### Data for Ga3Sb2P (P3m1): density against pressure

Calculations with PBE in Quantum ESPRESSO 7.5 were used to determine the pressure at which the density of Ga3Sb2P (P3m1) reaches 5.13 g/cm³, within 0.02 g/cm³. No settings other than 0, 1.5, 3 and 4.5 GPa were considered in the calculations.

At 0 GPa, the first run yields 5.00 g/cm³.

The next run used 1.5 GPa, which gave 5.13 g/cm³. This setting was chosen on the side indicated by physics, since pressure raises the density and the preceding value was too low. This value lies within the tolerance, so the search was concluded after two runs.